Goal: find the pressure at which the minimum direct gap of VPb2Se2ClO8 (P2_1) reaches 1.34 eV, within 0.02 eV. Calculations with PBE in Quantum ESPRESSO answer this. Structures were relaxed beforehand with r2SCAN. The settings open to us are limited to 0, 2, 4 and 6 GPa.

Run one is at 0 GPa and gives 1.45 eV. First run at an end of the range: too high. Remaining settings all lie on one side, and 2 GPa is next, with 1.33 eV. The search ends with this run, as the result lies within the tolerance.